**Selecting from crystals that contain germanium by maximum atomic spin moment**

The question is which of 14 crystals that contain germanium has a maximum atomic spin moment of 2.110 μB, within 0.070 μB. The maximum atomic spin moment is calculated with LDA in GPAW, one candidate at a time. Structural relaxation had been carried out separately, with PBEsol.

Earlier calculations supply the density of states near the Fermi level of the candidates, which the table below collects.

\begin{tabular}{lr}
\hline
candidate & DOS within 0.2 eV of the Fermi level (states/eV per atom) \\
\hline
Mn3Ge (P6\_3/mmc) & 1.5 \\
CrGe (zinc blende) & 0.5 \\
VCo2Ge (Heusler) & 1.4 \\
CrGe (P2\_13) & 1.1 \\
LaMn2Ge2 (I4/mmm) & 0.7 \\
SrHfFe4Ge4 (C2/m) & 0.7 \\
CoMoGe (P-62m) & 1.4 \\
FeGe (P6/mmm) & 0.8 \\
SrZrFe4Ge4 (C2/m) & 0.7 \\
Ti3Co3SiGe2 (P-62m) & 0.8 \\
Co3Ge2 (P-6m2) & 1.1 \\
MnCrGe (P6\_3/mmc) & 1.3 \\
MnAg2GeTe4 (I-42m) & 0.5 \\
Co3PtGeS2 (R-3m) & 1.1 \\
\hline
\end{tabular}

Since earlier results for crystals that contain germanium mostly pair a higher density of states near the Fermi level with a smaller maximum atomic spin moment, the search is steered accordingly.

For LaMn2Ge2, the first candidate, the maximum atomic spin moment comes out as 1.840 μB. This result is too low, so a crystal with a lower density of states near the Fermi level is taken next: CrGe (zinc blende), with a density of states near the Fermi level of 0.5 states/eV per atom. It gives 2.079 μB. This crystal matches the target, and the search ends here.